### A computational search of crystals that contain aluminium for a specified band gap

We search 8 crystals that contain aluminium for one with a band gap of 3.7 eV to within 0.2 eV, computing each candidate in turn with RPBE in the unnamed code. Known values of mean atomic mass for the candidates are as follows.

| candidate | mean atomic mass (u) |
|---|---|
| TiAl3 (I4/mmm) | 32 |
| LaAlO3 (cubic perovskite) | 43 |
| AlP (zinc blende) | 29 |
| ZnAl2O4 (spinel) | 26 |
| AlNi (CsCl type) | 43 |
| AlSb (zinc blende) | 74 |
| MgAl2O4 (spinel) | 20 |
| AlFe (CsCl type) | 41 |

Prior data on crystals that contain aluminium link a higher mean atomic mass with a smaller band gap in most cases. This relation directs the search. The search begins with TiAl3. Its calculated band gap is 0.0 eV. This is too low, so a crystal with a lower mean atomic mass follows: MgAl2O4, with 20 u. It gives 5.0 eV. Linear estimation gives a mean atomic mass of about 23 u for the target. Among the candidates left, ZnAl2O4 lies nearest at 26 u, and its result is 3.8 eV. No further candidates need to be examined, since this crystal meets the tolerance.